We look for a crystal among 13 crystals of space group R-3m whose formation energy is -1.7846 eV/atom, to within 0.1000 eV/atom. Each candidate is calculated separately with PBE, using VASP 6.6.1.

The table below lists the mean atomic mass of each candidate, which is already known.

| candidate | mean atomic mass (u) |
|---|---|
| Ti2Ni3S2 | 47.99 |
| La5Al9Ni6 | 64.48 |
| CoAg | 83.40 |
| FeCo | 57.39 |
| ZrHf3Ni7Ge6 | 86.67 |
| LiBiSe2 | 93.47 |
| BaSrHfSnO6 | 61.81 |
| In2Ag | 112.50 |
| NbSn3S8 | 58.79 |
| Ba3Nb2O8 | 55.83 |
| Mg8ZnCdO10 | 26.61 |
| CuAg3Cl4 | 66.12 |
| InFe2Co4Ge | 66.86 |

To guide the choice, we rely on a trend seen in earlier results for crystals of space group R-3m: where the mean atomic mass is higher, the formation energy is mostly higher as well.

1. We begin with FeCo. Result: 0.0590 eV/atom.
2. The value exceeds the target. A candidate with a lower mean atomic mass is Mg8ZnCdO10 (26.61 u), and its result is -2.3920 eV/atom.
3. Too low. The next candidate should have a higher mean atomic mass, so we take Ti2Ni3S2, whose mean atomic mass is 47.99 u. Result: -0.4346 eV/atom.

At this point the protocol stops. The rule we followed, together with the results collected so far, places the mean atomic mass of the wanted crystal between 26.61 u and 47.99 u. No candidate that remains untried has a mean atomic mass in that interval. The nearest value we obtained was -2.3920 eV/atom, for Mg8ZnCdO10.